A crystal with the wanted minimum direct gap among films with (010) faces

Question: which of 14 films with (010) faces reaches a minimum direct gap of 1.009 eV, to within 0.100 eV? Candidates are run one after another with PBEsol in the unnamed plane-wave code. Earlier calculations give the mean nearest-neighbour distance of each candidate, listed below.

\begin{tabular}{lrrr}
\hline
candidate & crystal structure & film & mean nearest-neighbour distance (Å) \\
\hline
Pb3SeS2(010) & Immm & 12.0 Å & 2.7784 \\
AlIn4Sb2P3(010) & R3m & 6.4 Å & 2.5370 \\
SbPO4(010) & P2\_1/m & 14.6 Å & 1.6483 \\
ZnCdHg4Se6(010) & Cm & 6.4 Å & 2.5358 \\
SnPb4Se5(010) & R-3m & 8.6 Å & 2.8265 \\
SrN6(010) & Fddd & 14.4 Å & 1.3818 \\
ScGe2SbTe5(010) & Cm & 8.9 Å & 2.7795 \\
AlGa3PN3(010) & Cm & 6.7 Å & 1.9209 \\
CdPbAsP(010) & Cc & 8.6 Å & 2.5696 \\
GeTe2O6(010) & P2\_1/c & 13.8 Å & 1.8894 \\
BaSrZn2S2O2(010) & Amm2 & 5.8 Å & 2.1796 \\
VTlO3(010) & Pbcm & 5.5 Å & 1.8506 \\
Na5LiC6(010) & Imm2 & 6.1 Å & 1.8636 \\
Al3AsP2(010) & Imm2 & 17.6 Å & 2.3667 \\
\hline
\end{tabular}

For films with (010) faces, earlier results point to a rule: a larger mean nearest-neighbour distance usually means a smaller minimum direct gap. That guides the choice of candidates. A first calculation for GeTe2O6(010) gives a minimum direct gap of 2.562 eV. Since that is too high, we pick ZnCdHg4Se6(010), whose mean nearest-neighbour distance is larger at 2.5358 Å. Its result is 0.990 eV. This crystal is the one we were after, and the search ends.